Calculations with GPAW at the PBE level are employed to determine the strain along [0001] under uniaxial stress at which the band gap of Cs2HF (R-3m) equals 3.153 eV within 0.007 eV. Only the settings -1.2, 0, +1.2 and +2.4 % are accessible to the calculations, which restricts the comparison to these points.

The opening run is made at 0 % and returns 3.199 eV. Being too high, the value calls for a second run to find the direction, and at +1.2 % this yields 3.154 eV. This lies within the tolerance, and the search ended there.